For Cs2TiCu2Se4 (P4_2/mcm), the task is to find the pressure at which the minimum direct gap equals 1.647 eV to within 0.005 eV. The runs below are PBEsol calculations done in SIESTA. The runs can only be made at the following settings: 0, 0.5, 1, 1.5 and 2 GPa.

The search begins with a run at 0 GPa, which gives 1.674 eV. The first run was made at an extreme setting, and the result was above the target. This leaves settings on one side only. We therefore try 0.5 GPa next and obtain 1.650 eV. With this result close enough to 1.647 eV, the search ends after two runs.